For HfSiC2 (R3m), we look for the thickness of a film with (11-20) faces that brings the surface energy to 1.420 J/m², within 0.020 J/m². Each run uses PET-OMAD-S in UPET 0.3.1. The settings we can actually compute are 4.9, 6.6, 8.2 and 9.8 Å, and that is the full list.

At 8.2 Å, our first calculation gives 1.510 J/m². That lands above the target. To see which way to go, we run a second time at 9.8 Å and get 1.423 J/m². This one lands close enough to 1.420 J/m², inside the tolerance, and the search ends.